Finding the share of Co replaced by Ir that gives CoSn (P6/mmm) a chosen transverse speed of sound

Using the unnamed code with r2SCAN, we search for the share of Co replaced by Ir at which the transverse speed of sound of CoSn (P6/mmm) equals 3.029 km/s to within 0.020 km/s. The settings open to us are limited to 0, 33.3, 66.7 and 100 %, so only these can be considered.

At 33.3 %, the first calculation yields 2.794 km/s.

We are too low so far, but one point alone does not show the direction. A run at 0 % gives 3.029 km/s. With this, the target of 3.029 km/s is met within the tolerance, and we stop.